We ask what biaxial strain in the (001) plane brings the density of Zn6Cd2Te2SeS5 (Cmm2) to 4.92 g/cm³, allowing a deviation of 0.01 g/cm³. The answer is sought through calculations with Stillinger-Weber in LAMMPS 22 Jul 2025. Runs are possible at no settings other than -1, 0, +1 and +2 %, so the question can be answered only to within the spacing of this set.

The first run, at 0 %, gives 4.88 g/cm³. It is known that stretching a crystal usually lowers its density. With the current value too low, this fixes the side on which the search must continue, and the run with -1 % returned 4.92 g/cm³. This meets the target 4.92 g/cm³ within the tolerance, which concludes the search after two runs.